### On the strain along [001] under uniaxial stress at which In4Sb3P (Pmm2) attains a prescribed volume per atom

Calculations with MACE, using MACE-MPA-0, are employed to determine the strain along [001] under uniaxial stress at which the volume per atom of In4Sb3P (Pmm2) equals 33.619 Å³ to within 0.010 Å³. Calculations are, however, available only at 0, +1.2, +2.4 and +3.6 %, so the answer must be drawn from these settings alone.

Starting at +3.6 %, one obtains 33.708 Å³. It is known that stretching a crystal usually gives it more volume. As the result obtained so far is too high, the search moves accordingly to +2.4 %, where the value is 33.619 Å³. The target of 33.619 Å³ is thereby met to within the tolerance, and the search stops here.